**Finding a specified density among crystals of three elements**

Among 10 crystals of three elements, we seek one whose density equals 5.93 g/cm³ within 0.10 g/cm³. The density is computed with PBE+D3 in CP2K 2026.2, for a single candidate per run.

The table below lists the mean atomic mass of each candidate, which is already known.

\begin{tabular}{lrr}
\hline
candidate & structure & mean atomic mass (u) \\
\hline
CdBi2S4 & I-42d & 94 \\
AlB5N6 & P-62m & 14 \\
MgSbSe3 & R-3 & 77 \\
Bi2TeI & R-3m & 168 \\
CsRbF2 & R-3m & 64 \\
ZnSn3O4 & Amm2 & 61 \\
Ga3SbAs2 & I-4m2 & 80 \\
LaAgO2 & P6\_3/mmc & 70 \\
Sr4P2O & I4/mmm & 61 \\
Ca3MgO4 & Pm-3m & 26 \\
\hline
\end{tabular}

Previous results for crystals of three elements suggest a rule we can use here: a higher mean atomic mass mostly comes with a higher density. We pick candidates accordingly.

The first calculation, for AlB5N6, gives 2.30 g/cm³. We are below the target and go to a higher mean atomic mass: the calculation for CdBi2S4, with a mean atomic mass of 94 u, yields 5.92 g/cm³. This value matches the target of 5.93 g/cm³, so the crystal is the one sought, and we stop here.